Among 11 crystals of space group P-4m2, a crystal with a density of 14.485 g/cm³ ± 0.200 g/cm³ is sought. Candidates are calculated one after another using VASP 6.6.1 at the AM05 level.

The candidates and their previously known mean atomic masses are as follows.

| candidate | mean atomic mass (u) |
|---|---|
| In2AsP | 83.88 |
| Si2GeC | 35.20 |
| Ge3C | 57.48 |
| YTaO4 | 55.64 |
| Fe2Co3Pt3 | 109.22 |
| V2Fe2BiAs | 82.91 |
| CsYCdN2 | 72.45 |
| Al3BP2N2 | 22.71 |
| RbYCdN2 | 62.96 |
| Ti2Pt2SiGe | 97.77 |
| Ga3CuP2S2 | 49.85 |

The choice of candidates is guided by earlier results for crystals of space group P-4m2, in which a higher mean atomic mass mostly goes with a higher density.

A first calculation for Ge3C gave a density of 5.578 g/cm³. Being below the target, the result points to a higher mean atomic mass. For Ti2Pt2SiGe (mean atomic mass 97.77 u), the calculation gave 9.611 g/cm³. To bring the value up, the next pick had a higher mean atomic mass. It was Fe2Co3Pt3, whose mean atomic mass was 109.22 u, and the result was 14.507 g/cm³. The value falls within the tolerance, so the search was stopped at this crystal.